Calculations with r2SCAN in the unnamed plane-wave code are used to find the strain along [010] under uniaxial stress at which the mean nearest-neighbour distance of CsLaZr2O6 (Amm2) equals 2.211 Å to within 0.001 Å. Within this work, runs are possible at -3, -2, -1 and 0 % and at no other settings.

With 0 % as the first setting, the result is 2.214 Å. It is known that stretching a crystal usually moves its atoms apart. With the present value too high, the next run therefore uses -2 %, which yields 2.207 Å. Linear estimation from the last two runs gives about -0.9 %. Of the available settings, -1 % lies nearest, and it yields 2.211 Å. This is within the tolerance, so the search ends here.